Which of 13 crystals of space group R-3m has a band gap of 5.545 eV, within 0.200 eV? We calculate the band gap for one candidate at a time, with HSE06@PBE in GPAW. These calculations start from structures that were already relaxed with PBE. For each candidate, the table shows its known mean atomic mass.

| candidate | mean atomic mass (u) |
|---|---|
| RbBiS2 | 89.64 |
| SrCN2 | 31.91 |
| TlSbTe2 | 145.34 |
| K2ZrB2O6 | 26.09 |
| LiInAg6O4 | 69.41 |
| GaAs | 72.32 |
| BaCdCl2F2 | 59.77 |
| NaAgCl2 | 50.44 |
| KPd2O3 | 49.99 |
| LaAgO2 | 69.69 |
| AlIn3Cd2O8 | 51.73 |
| Rb5AuSb2 | 108.48 |
| NaBiTe2 | 121.79 |

Among crystals of space group R-3m, a higher mean atomic mass mostly goes with a smaller band gap, according to earlier results. The search uses this to pick the next candidate.

For NaBiTe2, the first candidate, the band gap is 1.556 eV. Too low. SrCN2 has a lower mean atomic mass, namely 31.91 u, so it comes next. It gives 4.311 eV. That is too low. So the next crystal should have a lower mean atomic mass. We pick K2ZrB2O6, with 26.09 u. It gives 5.619 eV. This is the crystal the search was looking for.